Here the biaxial strain in the (001) plane is varied until the density of states near the Fermi level of RuO2 (rutile) lies within 0.006 states/eV per atom of 0.526 states/eV per atom. Every run uses PBEsol and the program CP2K. Only the settings -2.4, -1.2, 0, +1.2 and +2.4 % can be computed. Intermediate values are not available.

The first run, at +2.4 %, gives 0.675 states/eV per atom. The opening run, at an extreme setting, gave too high a value. That leaves settings on a single side. Next is +1.2 %, with a result of 0.599 states/eV per atom. The straight line through the last pair of points crosses the target at about 0.0 %, so the next run is at 0 %, the nearest setting. It yields 0.560 states/eV per atom.

From a linear estimate, about -1.0 % should hit the target. The closest available setting is -1.2 %, and its result is 0.538 states/eV per atom. A linear estimate from the last two runs puts the target at roughly -1.9 %. The nearest setting we can use is -2.4 %, and there the result is 0.523 states/eV per atom. This meets the target of 0.526 states/eV per atom within the tolerance, and the search ends after five runs.

For reference, the following table gathers every run made in this exercise, in the order performed.

| strain (%) | DOS within 0.2 eV of the Fermi level (states/eV per atom) |
|---|---|
| 2.4 | 0.675 |
| 1.2 | 0.599 |
| 0 | 0.560 |
| -1.2 | 0.538 |
| -2.4 | 0.523 |